## Selecting from crystals of space group Pm that contain boron by maximum atomic spin moment

The question is which of 10 crystals of space group Pm that contain boron has a maximum atomic spin moment of 1.034 μB, within 0.080 μB. The maximum atomic spin moment is calculated for one candidate at a time with PBE in VASP. The following table gives, for each candidate, the density of states near the Fermi level taken from earlier calculations.

```
candidate	DOS within 0.2 eV of the Fermi level (states/eV per atom)
Fe3OsB4	0.717
Fe3CoB4	0.697
TiFe3B4	0.602
NdFe3B4	0.869
Fe3NiB4	0.578
FeCo2NiB4	0.314
MnCoNi2B4	0.425
NdCoNi2B4	0.786
FeCo3B4	0.498
MnFe3B4	0.615
```

Earlier results for crystals of space group Pm that contain boron show that those with a higher density of states near the Fermi level mostly have a larger maximum atomic spin moment. This guides the choice of candidates. The first candidate is FeCo2NiB4, with a calculated maximum atomic spin moment of 0.426 μB. To bring the result up, a candidate with a higher density of states near the Fermi level is needed. The next calculation is for MnCoNi2B4, with a density of states near the Fermi level of 0.425 states/eV per atom, and gives 0.886 μB. A straight line through the last two results puts the target at a density of states near the Fermi level of about 0.461 states/eV per atom. Of the remaining candidates, FeCo3B4 comes closest (0.498 states/eV per atom), and it gives 1.024 μB. With this result inside the tolerance, the search identifies this crystal as the one sought.